### Mean nearest-neighbour distance screening across crystals of three elements

Target: a mean nearest-neighbour distance of 2.59 Å, within 0.02 Å, among 11 crystals of three elements. Each candidate is calculated separately with PBE in Quantum ESPRESSO. The following table gives the mean atomic mass, known beforehand, for every candidate.

\begin{tabular}{lrr}
\hline
candidate & structure & mean atomic mass (u) \\
\hline
TaNbN2 & P4/mmm & 75.5 \\
Li8ZrO6 & R-3 & 16.2 \\
CrBiO3 & P4mm & 61.8 \\
TiNb3Co8 & P-4m2 & 66.5 \\
TaNb2P3 & Immm & 76.6 \\
TaNbO4 & P-42\_1m & 56.3 \\
ScAuGe & P6\_3mc & 104.9 \\
HfVN2 & P3m1 & 64.4 \\
BaPbO3 & I4/mcm & 78.5 \\
InAgO2 & P4/mmm & 63.7 \\
RbNbO3 & cubic perovskite & 45.3 \\
\hline
\end{tabular}

Earlier results for crystals of three elements show that those with a higher mean atomic mass mostly have a larger mean nearest-neighbour distance. This guides the choice of candidates.

The search begins with CrBiO3, for which the calculated mean nearest-neighbour distance is 2.02 Å.

Too low. Moving to a higher mean atomic mass, ScAuGe (104.9 u) is calculated next and gives 2.70 Å.

This is too high, so a crystal with a lower mean atomic mass is next: BaPbO3, with a mean atomic mass of 78.5 u. It gives 2.32 Å.

The closest result was that of ScAuGe, 2.70 Å. By the computed values and the search rule, the wanted mean atomic mass lies between 78.5 u and 104.9 u. The list of untried candidates contains none in this range, and the search ends here without a match.